What we set out to find was the pressure that brought the c-axis product of resistivity and mean free path of ZrB2 (P6/mmm) to 23.4 ×10⁻¹⁶ Ω m² within 0.1 ×10⁻¹⁶ Ω m², using RPBE calculations in VASP. Only the settings 0, 2.5, 5 and 10 GPa are admissible for the calculations.

We opened with a run at 0 GPa. It returned 24.0 ×10⁻¹⁶ Ω m².
That first run, at the outermost setting, gave a value that was too high. Nothing lay past it, so we went the other way to 5 GPa, and the result was 23.7 ×10⁻¹⁶ Ω m².
A straight line through the last two runs reached the target at about 10.0 GPa. The nearest setting available was 10 GPa, and it gave 23.4 ×10⁻¹⁶ Ω m².
That was within the tolerance, so we stopped there.